Finding the biaxial strain in the (100) plane that gives TiPtSi (Pnma) a chosen density

For TiPtSi (Pnma), the task is to locate the biaxial strain in the (100) plane that gives a density of 10.148 g/cm³, with a tolerance of 0.030 g/cm³. The runs are done with PBE in VASP. Runs exist for -2.4, -1.2, 0, +1.2 and +2.4 % and for no other settings, so the question has to be answered on this grid.

The first run, at +2.4 %, gives 9.758 g/cm³. As stretching a crystal usually lowers its density, and the present value is too low, the search moves towards 0 %. With this setting we obtain 10.014 g/cm³. The linear estimate from the last two runs is about -1.3 %. The nearest available setting is -1.2 %, and there the value is 10.142 g/cm³. With this value inside the tolerance, the search is complete after three runs.